Tuning the lattice parameter a of GaInAsN (R3m) by varying the pressure

Here it is shown how the pressure can be found at which the lattice parameter a of GaInAsN (R3m) equals 3.7318 Å to within 0.0050 Å. Each run is a calculation with MACE-MPA-0 in MACE. Runs are restricted to a fixed set of settings, namely 0, 2, 4 and 8 GPa.

The first run is made at 8 GPa, and a value of 3.6864 Å is obtained. A value that is too low has been obtained. As pressure usually shortens the lattice parameters, the next run is made at 2 GPa. This run yields 3.7622 Å. If a straight line is drawn through the last two results, the target is reached at about 4.4 GPa. The run is made at the nearest available setting, 4 GPa, and gives 3.7350 Å. The required accuracy has been reached, and the search is finished with three runs.